Tuning the share of Mg replaced by Cd to reach a chosen lattice parameter b in MgTe (R3m)

The goal is a lattice parameter b of 4.589 Å for MgTe (R3m), within 0.003 Å. We look for the share of Mg replaced by Cd that gives it. The runs use r2SCAN in the unnamed plane-wave code. The catch is that runs exist for 0, 16.7, 66.7, 83.3 and 100 % and for nothing in between.

At 100 %, the first run gives 4.635 Å. With the extreme setting yielding an excessive value in the first run, the remaining candidates all lie on a single side. The subsequent calculation at 83.3 % returns 4.628 Å. Right direction, too small a step. We push on to 66.7 %. The result is 4.620 Å. Use the last two points for a linear estimate. That gives about 2 %. The available setting nearest to it is 0 %, with 4.576 Å. From a straight line through the last two runs, the target sits at roughly 20 %. Running at 16.7 %, the closest option, gives 4.589 Å. That is close enough to the target. The search took five runs.